The aim is to find the pressure at which Ba2TaBiO6 (R-3) attains a minimum optical phonon frequency of 34.8 cm⁻¹ (tolerance 2.0 cm⁻¹). Calculations with r2SCAN in the unnamed code are used to answer this. The admissible settings are limited to 0, 5, 10, 15 and 20 GPa.

A first calculation is made at 0 GPa, with the result 25.1 cm⁻¹. An extreme setting was used for the first run, and the resulting value fell short of the target. The remaining settings all lie on one side of it. Of these, 10 GPa came next and gave 35.9 cm⁻¹. This meets the target within the tolerance. The search concludes after two runs.